One by one, 10 crystals with the wurtzite structure can be calculated with rSCAN in GPAW. The question is which of them has a minimum direct gap of 4.7 eV, within 0.2 eV. The atomic positions and cell shapes were taken from PBEsol relaxations done beforehand. The following table lists the known mean atomic mass of each candidate.

```
candidate	mean atomic mass (u)
GaP	50.35
BeO	12.51
BeTe	68.31
ZnTe	96.49
BeS	20.54
GaAs	72.32
CuH	32.28
ZnS	48.72
AlP	28.98
BP	20.89
```

Among crystals with the wurtzite structure, a higher mean atomic mass has mostly gone with a smaller minimum direct gap in earlier results, and the search uses this to pick candidates.

1. The first candidate is ZnS, with a minimum direct gap of 2.8 eV.
2. The result is too low. Aiming higher, we pick a candidate with a lower mean atomic mass, namely AlP with 28.98 u, and obtain 2.9 eV.
3. The value is below the target, so the next choice is BeO, with a lower mean atomic mass of 12.51 u, and it gives 8.5 eV.
4. The last two results, taken along a straight line, suggest a mean atomic mass of about 23.69 u. Among the remaining candidates, BP with 20.89 u lies closest. Its result is 2.9 eV.
5. A linear estimate from the last two results points to a mean atomic mass near 18.20 u. The closest remaining candidate is BeS, with 20.54 u, and its result is 5.6 eV.

Across five runs, the results and the guiding rule narrowed the likely mean atomic mass of the wanted crystal to between 20.54 u and 20.89 u. Yet the list of untried candidates holds none in that range. The search therefore closes with BeS as the closest result, at 5.6 eV.